For NiCu2Ag3Sn2 (Pmm2), I look for the biaxial strain in the (001) plane at which the volume per atom comes to 15.306 Å³, within 0.008 Å³, using LDA in CP2K. I can run the calculations at -2.25, -1.5, -0.75 and 0 % and at no other settings.

The first run, at 0 %, gives 15.464 Å³.

The value so far is too high. Since stretching a crystal usually gives it more volume, I move to -0.75 %, which gives 15.391 Å³.

Going by a straight line through the last two points, the target lies at about -1.62 %. So I take -1.5 %, the nearest setting, which gives 15.332 Å³.

The step helps but falls short, so -2.25 % is next. It gives 15.290 Å³.

Although 15.306 Å³ falls between the results for the neighbouring settings -2.25 % and -1.5 %, neither of them comes within the tolerance, so the search ends without a match. Of the two, -2.25 % comes closest with 15.290 Å³, and interpolating linearly between them puts the target near -1.96 %.

You can find every run from above in this table, kept in the order in which I made them.

<table>
<tr><th>strain (%)</th><th>volume per atom (Å³)</th></tr>
<tr><td>0</td><td>15.464</td></tr>
<tr><td>-0.75</td><td>15.391</td></tr>
<tr><td>-1.5</td><td>15.332</td></tr>
<tr><td>-2.25</td><td>15.290</td></tr>
</table>